**Which strain along [0001] under uniaxial stress gives ZnS (wurtzite) the wanted minimum direct gap**

Which strain along [0001] under uniaxial stress puts the minimum direct gap of ZnS (wurtzite) at 2.093 eV, allowing 0.006 eV either way? Runs with PBEsol in VASP provide the answer. The calculations could be run only at -1, -0.5, 0, +0.5 and +1 %.

We start at −1 %. The result is 2.212 eV.

The first result, from an end of the range, was too high. All remaining settings lie on one side of it. The next choice is 0 %. That run returns 2.155 eV.

By a linear estimate, the target lies near +1.09 %. The next run uses the closest setting, +1 %. It returns 2.091 eV.

That is within the tolerance, so the search ends here.

For reference, the following table collects each run from the text in its original order.

```
strain (%)  minimum direct gap (eV)
−1                            2.212
0                             2.155
1                             2.091
```